Our question concerns Hf2TiN2O (I4/mmm): what pressure brings its lattice parameter c to 13.26 Å, give or take 0.01 Å? To find out, we run PET-OMat-S calculations in UPET. For this task, the runs have been set up at 0, 4, 8, 12 and 16 GPa and at no other settings.

A first run at 0 GPa gives a value of 13.30 Å.

Our current result is too high, and we know that pressure usually shortens the lattice parameters. This tells us which side of the range to search, and the next run, with 8 GPa, gives 13.17 Å.

A straight line through the last two runs reaches the target at about 2.5 GPa. The nearest available setting is 4 GPa, and it gives 13.23 Å.

No available setting meets the target of 13.26 Å. It lies between the results for the neighbouring settings 0 GPa and 4 GPa, yet both miss it by more than the tolerance allows. Of these, 4 GPa comes closest with 13.23 Å, while linear interpolation between them places the target at roughly 2.3 GPa.